Here I looked for the biaxial strain in the (0001) plane that gives NaLiTe2 (P6_3/mmc) a density of 4.225 g/cm³, allowing a deviation of 0.010 g/cm³. All runs used PBEsol in GPAW 26.7.0. One thing to be aware of is that the setting cannot be varied freely. Runs are possible at -1.5, -0.75, 0, +0.75 and +1.5 % and at no other values.

I started at 0 %, which gives 4.332 g/cm³. The current result is too high, and stretching a crystal usually lowers its density. Putting those two together, the next setting to try was +0.75 %. It gave 4.276 g/cm³. If the value changed linearly, the target would be reached near +1.43 %. So the next run is at +1.5 %, the nearest setting available, giving 4.221 g/cm³. That is within the tolerance, so the search stops here.

For reference, here is every run in the order it was done.

<table>
<tr><th>strain (%)</th><th>density (g/cm³)</th></tr>
<tr><td>0</td><td>4.332</td></tr>
<tr><td>0.75</td><td>4.276</td></tr>
<tr><td>1.5</td><td>4.221</td></tr>
</table>